At what biaxial strain in the (001) plane does the density of SiO2 (C222_1) equal 2.20 g/cm³ to within 0.01 g/cm³? This is determined by PBE calculations in ABINIT. Runs can be performed at -2, -1, 0, +1 and +2 %, and at no other setting.

At 0 % the calculation yields 2.12 g/cm³. The setting -2 % is chosen next, since the value so far is too low and stretching a crystal usually lowers its density. The calculation at -2 % gives 2.20 g/cm³. With this result the target of 2.20 g/cm³ is reached within the tolerance, and the search stops.